The aim is to identify the biaxial strain in the (10-10) plane for which the mean nearest-neighbour distance of ZnHgS2 (P3m1) equals 2.368 Å to within 0.001 Å. This is addressed by calculations with VASP 6.6.1 at the PBEsol level. Runs are possible at -1, -0.5, 0, +0.5 and +1 % only, and no other settings were considered.

The initial run is performed at 0 % and gives 2.378 Å. The last value was found to be too high. This points to the side of -1 %, because stretching a crystal usually moves its atoms apart, and a value of 2.369 Å was obtained with that setting. Since the deviation from 2.368 Å is within the tolerance, this setting was accepted and the search was terminated after two runs.